## Search over biaxial strain in the (0001) plane for the volume per atom of MoN (P6_3/mmc)

For MoN (P6_3/mmc), the biaxial strain in the (0001) plane giving a volume per atom of 9.923 Å³, within 0.020 Å³, was sought. The runs used PBEsol in the unnamed plane-wave code. Runs were available for -0.8, 0, +0.8 and +1.6 %, and only for these.

The search began at 0 %, which gave 9.810 Å³. The result up to this point was too low, and stretching a crystal usually gives it more volume. The search accordingly moved to +0.8 %, where the value was 9.922 Å³. The search ended here, since the result was within the tolerance.